The aim is to find the biaxial strain in the (0001) plane at which the density of GaInSbN (P3m1) reaches 6.131 g/cm³, within 0.008 g/cm³. This is determined by calculations with PBEsol in VASP 6.6.1. The runs are restricted to the settings -1, -0.5, 0, +0.5 and +1 %.

An initial calculation at 0 % resulted in 6.208 g/cm³. Because stretching a crystal usually lowers its density, a result that is too high indicates on which side the next setting lies. +0.5 % was therefore run, giving 6.168 g/cm³. From a straight line through the last two points, the target is expected at approximately +0.96 %, so the nearest available setting, +1 %, was used next, giving 6.128 g/cm³. With this result inside the tolerance, the search was concluded after three runs.